The question here is which of 12 crystals of space group Cm reaches a maximum zone-centre phonon frequency without LO shift of 547.6 cm⁻¹, within 20.0 cm⁻¹. Candidates are calculated one after the other with SevenNet-0, using SevenNet.

Previous calculations provide the bulk modulus of each candidate. They are summarised in the table below.

\begin{tabular}{lr}
\hline
candidate & bulk modulus (GPa) \\
\hline
In6PN5 & 100.1 \\
Au2HgSiTe3S & 21.2 \\
NbSiC2 & 200.4 \\
MgZn2CdS4 & 59.7 \\
Cd7Te4Se2S & 36.1 \\
FeNi3B4 & 257.3 \\
Al3Ga3In2N8 & 174.5 \\
MnFe2CoB2 & 188.8 \\
In4AsP3 & 54.1 \\
MgZn6O7 & 126.9 \\
W3Mo2C5 & 375.2 \\
NbSi7C8 & 194.9 \\
\hline
\end{tabular}

Within crystals of space group Cm, previous results show a link between the two properties: a higher bulk modulus mostly means a higher maximum zone-centre phonon frequency without LO shift. The next candidate is chosen with this in mind. The search begins with FeNi3B4, which gives 627.3 cm⁻¹. The last result is too high, so a crystal with a lower bulk modulus is next: NbSiC2, whose bulk modulus is 200.4 GPa. It gives 811.1 cm⁻¹. Contrary to the rule of thumb, NbSiC2 moved the result away from the target. The bulk modulus alone does not decide the outcome, and the search goes on. To bring the result down, the search picks a crystal with a lower bulk modulus: MgZn2CdS4 (59.7 GPa). It gives 316.1 cm⁻¹. By a linear estimate from the last two results, the target corresponds to a bulk modulus near 125.5 GPa. The closest remaining candidate is MgZn6O7 (126.9 GPa), which yields 557.8 cm⁻¹. This crystal fits the search, and no further candidates are needed.